Setting the minimum direct gap of Sn4SeS7 (R3m) through the strain along [0001] under uniaxial stress

We search for the strain along [0001] under uniaxial stress that brings the minimum direct gap of Sn4SeS7 (R3m) to 0.866 eV ± 0.010 eV. All runs use PBE in VASP. Only the settings -2, -1, 0, +1 and +2 % can be used.

We start at 0 %. The result is 0.966 eV.

The value is above the target. To find the direction, we run at −1 % and get 0.918 eV.

A straight line through the last two runs reaches the target at about −2.1 %. The nearest available setting is −2 %. It gives 0.870 eV.

The result meets the target of 0.866 eV within the tolerance. The search ends after three runs.